We look for the biaxial strain in the (001) plane that gives V3Ge (Pm-3n) a density of 7.334 g/cm³, within 0.020 g/cm³. Each run is a PET-OMAD-S calculation in UPET 0.3.1. You can run the calculation at -4.5, -3, -1.5 and 0 %, but at no other setting.

The search starts at 0 %, with a result of 7.200 g/cm³.
With −1.5 % we get 7.326 g/cm³. We chose this setting because the last value was too low and stretching a crystal usually lowers its density.
That meets the target of 7.334 g/cm³. No more runs are needed.